A search among crystals that contain carbon for a specified Debye temperature

Which of 13 crystals that contain carbon has a Debye temperature of 437.0 K, within 20.0 K? The Debye temperature is calculated for one candidate at a time with PET-MAD-S 1.6 in UPET. Values of the mean nearest-neighbour distance, known from earlier calculations, are listed for all candidates below.

```
candidate   structure  mean nearest-neighbour distance (Å)
Ta3NbC4         Pm-3m                               2.2334
TaAlCN           P3m1                               1.9896
Si4GeC5           I-4                               1.8957
La3InC          Pm-3m                               2.8191
HfTa2NbC4         R3m                               2.2442
Hf3TiAl2C2      P-3m1                               2.3948
Nb2V2CN3         P3m1                               2.1248
TaV3C4          Pm-3m                               2.1277
SrHfB2C2        P-3m1                               2.0231
Nb2WCN2          P3m1                               2.2002
SiC3N4             Pm                               1.4934
TaW2CN2         P-6m2                               2.2015
TaNb2CN2         P3m1                               2.2273
```

For crystals that contain carbon, previous results indicate that the Debye temperature is mostly lower where the mean nearest-neighbour distance is larger. The choice of candidates is guided accordingly. For the first candidate, SrHfB2C2, the Debye temperature comes out as 679.2 K. Since the value exceeds the target, the next candidate has a larger mean nearest-neighbour distance. This is HfTa2NbC4 (2.2442 Å), which yields 518.2 K. Drawing a straight line through the last two points gives a mean nearest-neighbour distance of approximately 2.3557 Å. Among the candidates not yet calculated, Hf3TiAl2C2 (2.3948 Å) is nearest, and it gives 470.9 K. The result is too high, so a crystal with a larger mean nearest-neighbour distance is taken next: La3InC, with a mean nearest-neighbour distance of 2.8191 Å. It gives 264.7 K. For the target of 437.0 K, the mean nearest-neighbour distance should lie between 2.3948 Å and 2.8191 Å, according to the results obtained and the rule applied throughout the search. No untried candidate falls within that window, and the search therefore ends here without a result. The closest value, 470.9 K, was found for Hf3TiAl2C2.